## The pressure at which LiMo3S6 (P-3m1) reaches a given mean nearest-neighbour distance

Task: find the pressure at which LiMo3S6 (P-3m1) has a mean nearest-neighbour distance of 2.4237 Å, within 0.0010 Å. The runs use PBE+D3(BJ) in GPAW. Runs are possible only at 0, 1.5, 3 and 4.5 GPa.

At 0 GPa, the first run gives 2.4263 Å.
So far the value is too high. Since pressure usually brings the atoms closer together, we move to 3 GPa. The result is 2.4107 Å.
The results at 0 GPa and 3 GPa bracket the target. The next run is at 1.5 GPa, which lies in between. It gives 2.4194 Å.
Settings 0 GPa and 1.5 GPa are neighbours. The target 2.4237 Å lies between their results. Neither result is close enough. 0 GPa comes closest, with 2.4263 Å. On a straight line between the two, the target is reached at about 0.6 GPa.